My target is a mean nearest-neighbour distance of 1.83 Å for SiGe3O8 (Immm), with a tolerance of 0.01 Å. I vary the biaxial strain in the (001) plane and calculate each setting with rigid-ion Morse in LAMMPS. I have set up calculations at -3, -1.5, 0, +1.5 and +3 % only. Settings between these values are not possible.

My first calculation was at +1.5 %. The result is 1.87 Å.

The value so far was too high. Since stretching a crystal usually moves its atoms apart, I moved to 0 %, on the side this points to, and obtained 1.86 Å.

On a linear estimate through the last two runs, the target lies at about -4.5 %. I used -3 %, the nearest available, and obtained 1.81 Å.

The linear estimate from the last two runs is about -1.8 %. At -1.5 %, the nearest setting I can use, the result is 1.84 Å.

Since this is within the tolerance, no further runs were needed.

The table below lists all the runs I have described so far, in the order I made them.

```json
[
  {"strain (%)": 1.5, "mean nearest-neighbour distance (Å)": 1.87},
  {"strain (%)": 0, "mean nearest-neighbour distance (Å)": 1.86},
  {"strain (%)": -3, "mean nearest-neighbour distance (Å)": 1.81},
  {"strain (%)": -1.5, "mean nearest-neighbour distance (Å)": 1.84}
]
```